**Searching carbon-doped crystals for a chosen gap between filled and empty levels**

In this example, the question is which of 12 carbon-doped crystals has a gap between filled and empty levels of 0.906 eV, within 0.070 eV. We calculate the gap between filled and empty levels for one candidate at a time, using r2SCAN+rVV10 in the unnamed code.

Since the distance to the site's neighbours of each candidate was calculated earlier, we can list it right away:

| candidate | crystal structure | defect | mean distance to neighbours (Å) |
|---|---|---|---|
| GaAlN2 | P3m1 | C-doped, cell of 48 atoms | 1.9485 |
| ZrSiO4 | I4_1/amd | C-doped, cell of 36 atoms | 1.7780 |
| Si2Ge3SnN8 | Pm | C-doped, cell of 28 atoms | 1.8891 |
| ZrP2S6 | P4_2/m | C-doped, cell of 36 atoms | 1.8261 |
| GeSe | Pnma | C-doped, cell of 32 atoms | 1.9447 |
| Sc2InN3 | P-3m1 | C-doped, cell of 24 atoms | 2.2866 |
| Si3N4 | P6_3/m | C-doped, cell of 42 atoms | 1.8080 |
| SrTiO3 | cubic perovskite | C-doped, cell of 40 atoms | 2.0427 |
| Sc3Ga2InN6 | Cm | C-doped, cell of 24 atoms | 2.2353 |
| Li4Zn4AsP3 | P-43m | C-doped, cell of 48 atoms | 2.2218 |
| Li2MnN2 | P-3m1 | C-doped, cell of 45 atoms | 2.0082 |
| SiO2 | P4_2/mnm | C-doped, cell of 48 atoms | 1.8921 |

Among carbon-doped crystals, those with a larger distance to the site's neighbours have mostly shown a smaller gap between filled and empty levels in earlier results. That rule guides the choice here.

Starting with C-doped Sc3Ga2InN6, the calculation yields 0.000 eV. That falls short, so the next candidate is C-doped Li2MnN2, with a smaller distance to the site's neighbours of 2.0082 Å. Its result is 0.169 eV. This is too low, so a crystal with a smaller distance to the site's neighbours is taken next: C-doped Si2Ge3SnN8, with 1.8891 Å. It gives 1.052 eV. Next, we draw a straight line through the last two results. It meets the target near a distance to the site's neighbours of 1.9088 Å, so we take C-doped SiO2, the closest remaining candidate at 1.8921 Å, and get 3.426 eV. The result for C-doped SiO2 moved away from the target, against the rule of thumb. So distance to the site's neighbours is not all that counts, and the search continues. Because the result is too high, we choose C-doped GaAlN2, whose distance to the site's neighbours of 1.9485 Å is larger. Its result is 0.000 eV. Using a straight line through the two latest results, the estimate is a distance to the site's neighbours of about 1.9336 Å. Of the candidates left, C-doped GeSe (1.9447 Å) is closest, and its result is 0.898 eV. This is the crystal we were looking for, so the search is finished.